# Screening crystals of space group R3c for a target formation energy

Goal: a formation energy of −2.85 eV/atom, within 0.07 eV/atom, among 10 crystals of space group R3c. One candidate per run, calculated with r2SCAN+D3(BJ)-ATM in the unnamed plane-wave code. From earlier calculations, the candidates have the following values of volume per atom:

```json
[
  {"candidate": "ScAlO3", "volume per atom (Å³)": 9.687},
  {"candidate": "AlInO3", "volume per atom (Å³)": 10.103},
  {"candidate": "LiNbS3", "volume per atom (Å³)": 19.147},
  {"candidate": "ZnGeO3", "volume per atom (Å³)": 9.427},
  {"candidate": "ScInO3", "volume per atom (Å³)": 12.155},
  {"candidate": "ZnSiO3", "volume per atom (Å³)": 8.324},
  {"candidate": "LiTaSe3", "volume per atom (Å³)": 21.701},
  {"candidate": "ScGaO3", "volume per atom (Å³)": 10.534},
  {"candidate": "LiTaS3", "volume per atom (Å³)": 18.816},
  {"candidate": "LiTaO3", "volume per atom (Å³)": 10.426}
]
```

For crystals of space group R3c, the formation energy is mostly higher where the volume per atom is larger, according to earlier results. The next candidate is chosen on this basis.

LiTaSe3 comes first and gives −0.93 eV/atom.

Since the value is too high, the next candidate is ScInO3, whose volume per atom is smaller (12.155 Å³). Result: −2.85 eV/atom.

With this crystal the target −2.85 eV/atom is met, and the search ends after two runs.